**Finding a crystal with a chosen effective electron mass among crystals that contain nitrogen**

Our task is to find, among 15 crystals that contain nitrogen, a crystal whose effective electron mass is 0.446 mₑ, within 0.030 mₑ. We use r2SCAN in GPAW 26.7.0 and calculate one candidate after another. Keep in mind that the structures were first relaxed with PBEsol, and only then were the values calculated with another method.

Each candidate's minimum direct gap is known from earlier calculations, as shown in this table:

| candidate | structure | minimum direct gap (eV) |
|---|---|---|
| YScGaN3 | P3m1 | 2.23 |
| GaInN2 | I-42d | 0.86 |
| CuSeCN | R3m | 2.44 |
| AlIn2N3 | R3 | 1.01 |
| YGa4BN6 | P3m1 | 2.16 |
| CuTeCN | R3m | 1.77 |
| ScAlGa2N4 | P-4m2 | 3.10 |
| AlGa2N3 | P3m1 | 2.97 |
| ZnSiN2 | R-3m | 3.43 |
| Al2Ga5InN8 | I-4m2 | 2.28 |
| AlGa4InN6 | Cm | 2.07 |
| ScAl2GaN4 | I-4 | 3.93 |
| Y2InN3 | P-3m1 | 2.40 |
| NaNO2 | Imm2 | 3.04 |
| AlN | wurtzite | 4.91 |

To choose well, we use what earlier results show for crystals that contain nitrogen, namely that a larger minimum direct gap mostly comes with a larger effective electron mass.

For CuSeCN, the first one we try, the effective electron mass is 0.578 mₑ. We are above the target, which points to a smaller minimum direct gap. The next candidate is YScGaN3, with a minimum direct gap of 2.23 eV, and it gives 0.376 mₑ. The value is below the target. We move to a larger minimum direct gap and pick Y2InN3, with 2.40 eV, which gives 0.439 mₑ. This is the one we were after, with the target of 0.446 mₑ met, and the search ends after three runs.